This search goes through 12 films with (010) faces to find one with an ionisation energy of 8.892 eV, within 0.200 eV. Candidates are calculated one by one with HSE06@PBE, using GPAW 26.7.0. Before these calculations, the structures had been relaxed with PBEsol, which is a different method.

The following table gives the band gap of the candidates, taken from earlier calculations.

| candidate | crystal structure | film | band gap (eV) |
|---|---|---|---|
| Al2GaN3(010) | Imm2 | 18.7 Å | 3.701 |
| SiO2(010) | Cc | 4.4 Å | 7.320 |
| Si3Ge(010) | Pmn2_1 | 7.8 Å, H-capped | 1.828 |
| CaCdS2O8(010) | Amm2 | 6.9 Å | 5.768 |
| Li3AlGa2O6(010) | C2/m | 4.3 Å | 3.704 |
| Sn2S3(010) | Pnma | 7.6 Å | 2.469 |
| AlGa2InS6(010) | Cm | 3.7 Å | 2.465 |
| YTaO4(010) | P2_1/c | 4.9 Å | 6.082 |
| TaInO4(010) | P2/c | 11.6 Å | 4.799 |
| SiGe(010) | Imm2 | 3.9 Å, H-capped | 2.750 |
| InTlI2(010) | – | 12 Å, Tl at the surface | 1.755 |
| BiSI(010) | Pnma | 8.3 Å | 2.772 |

For films with (010) faces, earlier results give a useful rule: when the band gap is larger, the ionisation energy is mostly higher too. The choice below follows this rule.

1. First, InTlI2(010) is calculated. The result is an ionisation energy of 4.391 eV.
2. This is too low, so the next candidate should have a larger band gap. We take SiO2(010), whose band gap is 7.320 eV. It gives 9.659 eV.
3. Linear estimate from the last two results: band gap about 6.510 eV. The nearest remaining candidate, YTaO4(010) at 6.082 eV, gives 8.839 eV.

This crystal meets the target of 8.892 eV within the tolerance. The search ends here, after three runs.